### Finding the biaxial strain in the (0001) plane at which Ti3C2 (R3m) reaches a target density

We want a density of 4.50 g/cm³ for Ti3C2 (R3m), within 0.01 g/cm³. The setting to change is the biaxial strain in the (0001) plane. All runs are PBE calculations in Quantum ESPRESSO 7.5. We can only run the calculation at 0, +1, +2 and +3 %. No other settings are available.

The first run, at 0 %, gives 4.57 g/cm³. From physics we know that stretching a crystal usually lowers its density. The current value is too high, so we move to +2 %. The result is 4.44 g/cm³.

The linear estimate from the last two runs is about +1.1 %. The closest setting we can use is +1 %. There the result is 4.50 g/cm³. This is close enough to 4.50 g/cm³. The search ends after three runs.

The next table gives every run from this text, from first to last.

| strain (%) | density (g/cm³) |
|---|---|
| 0 | 4.57 |
| 2 | 4.44 |
| 1 | 4.50 |